At which biaxial strain in the (0001) plane does the density of Si3N4 (P6_3/m) reach 3.17 g/cm³, within 0.01 g/cm³? Calculations with LDA in VASP 6.6.1 answer this. Calculations can be done at -2.4, -1.2, 0, +1.2 and +2.4 % and at no other setting.

The first run, at 0 %, gives 3.22 g/cm³. It is known that stretching a crystal usually lowers its density. With the current value too high, the search continues at +2.4 %, which yields 3.10 g/cm³. A straight line through the two latest results crosses the target near +1.0 %. The closest available setting is +1.2 %, and it yields 3.16 g/cm³. The result lies close enough to 3.17 g/cm³, so the search stops after three runs.